Goal: pick, from 10 crystals of the NiAs type, a crystal with a Fermi velocity of 8.4 ×10⁵ m/s within 0.2 ×10⁵ m/s. The Fermi velocity comes from WC runs in Elk, one candidate at a time. A prior PBEsol relaxation fixes the structures used here.

Each candidate's mean atomic mass is already known and appears below.

\begin{tabular}{lr}
\hline
candidate & mean atomic mass (u) \\
\hline
MoN & 55 \\
MnS & 43 \\
MgPb & 116 \\
GeSn & 96 \\
CuSn & 91 \\
WP & 107 \\
NbN & 53 \\
CoB & 35 \\
AlCu & 45 \\
CrTe & 90 \\
\hline
\end{tabular}

Among crystals of the NiAs type, those with a higher mean atomic mass mostly have a higher Fermi velocity, according to earlier results. We use this to choose the next candidate.

1. First, MnS yields 2.5 ×10⁵ m/s.
2. The value undershoots, so we select WP, whose mean atomic mass of 107 u is higher. This gives 6.9 ×10⁵ m/s.
3. The result falls short of the target. We move to a higher mean atomic mass and take MgPb (116 u), which yields 8.3 ×10⁵ m/s.

MgPb returns 8.3 ×10⁵ m/s and meets the target, which closes the search after three runs.